This section finds the strain along [100] under uniaxial stress at which HfCrAgS4 (P2/m) has a mean nearest-neighbour distance of 2.453 Å, within 0.001 Å. The runs use PBEsol in VASP 6.6.1. The calculations cover only the settings -0.8, 0, +0.8 and +1.6 %.

The first setting is 0 %. It gives 2.456 Å. The next run uses −0.8 % and gives 2.453 Å. This choice follows from the last result, which was too high, and from the fact that stretching a crystal usually moves its atoms apart. With this, the target is reached. Two runs were needed in total.